We look for the biaxial strain in the (0001) plane that gives GaSe (R3m) a volume per atom of 24.5 Å³, to within 0.1 Å³. Each run is a PBE+D3(BJ) calculation in GPAW. The choice of settings is fixed. Calculations can be done at -2, -1, 0, +1 and +2 %, and at no other values.

At -1 %, the first run gives 24.2 Å³. Our value is too low. Because stretching a crystal usually gives it more volume, the search moves toward +1 %. That run gives 24.9 Å³.

The linear estimate from the last two runs is -0.1 %. Nearest to that is 0 %, which gives 24.5 Å³. This is within the tolerance. The search ends.